To find the share of Se replaced by Te at which Pt2SnSe4S2 (single layer) has a formation energy of −0.254 eV/atom (within 0.005 eV/atom), I ran a series of MACE-MPA-0+D3(BJ) calculations in MACE. It should be said that the calculations are restricted to 0, 25, 50, 75 and 100 %.

At 0 %, the calculation gives −0.300 eV/atom. With the first run at the end of the available range giving a value that is too low, all remaining settings lie on one side of it. Of these, 25 % is tried next and gives −0.270 eV/atom.

A straight line through the last two runs reaches the target at about 38 %. The nearest available setting is 50 %, which gave −0.254 eV/atom. With the result inside the tolerance, the search stops at this point.